This section determines the pressure at which the mean nearest-neighbour distance of Sb4Te3S3 (Immm) reaches 2.7875 Å, within 0.0030 Å. The question is answered by calculations with LDA in VASP. Only the settings 0, 2, 4 and 8 GPa are accessible to calculation.

The first run, at 2 GPa, gives 2.8008 Å. The result so far is too high. The relation that pressure usually brings the atoms closer together determines the side on which the search continues, and the calculation at 8 GPa yields 2.7593 Å. A straight line through the last two runs reaches the target at about 3.9 GPa. The nearest available setting is 4 GPa, which gives 2.7862 Å. With this result the target of 2.7875 Å is met within the tolerance, and the search is complete.